# Which share of Se replaced by As gives ZnSe (wurtzite) the wanted lattice parameter c

This search sought the share of Se replaced by As giving ZnSe (wurtzite) a lattice parameter c of 6.652 Å, within 0.006 Å. All runs used PBEsol with the unnamed plane-wave code. Runs were possible only at 0, 5.56, 12.5 and 25 %.

The search started at 12.5 %, which gave 6.592 Å. Too low, but one point did not fix the direction. A second run at 25 % gave 6.652 Å. The result fell inside the tolerance, so no further runs were made. The search took two runs.